**Tuning the density of Ta2Nb2SiC3 (R3m) by strain along [0001] under uniaxial stress**

For Ta2Nb2SiC3 (R3m), we seek the strain along [0001] under uniaxial stress giving a density of 9.913 g/cm³, with a tolerance of 0.006 g/cm³, from MACE-MPA-0 calculations carried out in MACE. Calculations are available only at -1.5, -0.75, 0, +0.75 and +1.5 %.

The first run, at 0 %, gives 9.971 g/cm³. The value so far is too high. Since stretching a crystal usually lowers its density, the next run used +0.75 %, which gave 9.942 g/cm³. A straight line through the two most recent points meets the target near +1.50 %. The run at +1.5 %, the nearest possible setting, yields 9.912 g/cm³. The result meets the target of 9.913 g/cm³ within the tolerance, ending the search after three runs.